At which biaxial strain in the (110) plane does the in-plane stress of HfC (rock salt) reach -20.1 GPa, within 2.0 GPa? We answer this with MACE-MPA-0 calculations in MACE. Only the settings -3, -1.5, +1.5 and +3 % are admissible for the calculations.

We start at +1.5 % and obtain 8.7 GPa.

The value obtained so far is too high. It is known that more stretching needs more tensile stress, so the search moves to -3 % and obtains -20.9 GPa. The search is complete after two runs, since this value matches the target within the tolerance.